# Finding the pressure at which Al4GeC2 (R3m) reaches a given lattice parameter c

Which pressure gives Al4GeC2 (R3m) a lattice parameter c of 33.6201 Å, to within 0.0500 Å? Calculations with PBE in VASP 6.6.1 are used to find out. Consider only 0, 2, 4 and 8 GPa, since runs at any other setting are not possible here.

At 8 GPa, the calculation yields 32.9318 Å.

The value so far is too low. Since pressure usually shortens the lattice parameters, the next setting is 4 GPa. It gives 33.3740 Å.

The line through the two most recent results meets the target at roughly 1.8 GPa. Rounded to an available setting, this is 2 GPa, giving 33.6340 Å.

The result is within the tolerance of the target value, so no further run is needed. The search took three runs.